Selecting one of the crystals of space group P-4m2 by mean nearest-neighbour distance

This section searches 11 crystals of space group P-4m2 for one with a mean nearest-neighbour distance of 2.161 Å within 0.030 Å. Each candidate's mean nearest-neighbour distance is calculated in turn with r2SCAN, using GPAW. For each candidate, the mean atomic mass is available in advance, as follows.

```
candidate    mean atomic mass (u)
VCr5Si2                        46
ZnHgSe2                       106
AlInAs2                        73
HfSnO4                         60
In3CuSb2Se2                   101
BeCuS2                         34
HgPbTe2                       166
Cd2TeSe                       108
Ga4As3P                        67
ZrHfO4                         56
B2BiAs                         76
```

For crystals of space group P-4m2, previous results indicate that the mean nearest-neighbour distance is mostly larger where the mean atomic mass is higher, and the search makes use of this.

Starting with Cd2TeSe gives a mean nearest-neighbour distance of 2.712 Å. The result lies above the target. The next choice, BeCuS2, has a lower mean atomic mass of 34 u and gives 2.146 Å. At 2.146 Å, BeCuS2 satisfies the target of 2.161 Å, so the search is complete after two runs.